# Biaxial strain in the (0001) plane required for a given volume per atom of Zn2SeS (P3m1)

This search looks for the biaxial strain in the (0001) plane that gives Zn2SeS (P3m1) a volume per atom of 22.5 Å³, allowing 0.1 Å³. All runs are done in LAMMPS 22 Jul 2025 with Stillinger-Weber. Runs are possible only at the following settings: 0, +1.5, +3 and +4.5 %.

The search starts at +1.5 %, which gives 21.7 Å³.

The current value is too low. Since stretching a crystal usually gives it more volume, the next run moves to +4.5 %, which gives 22.5 Å³.

This is within the tolerance of the target, and the search stops after two runs.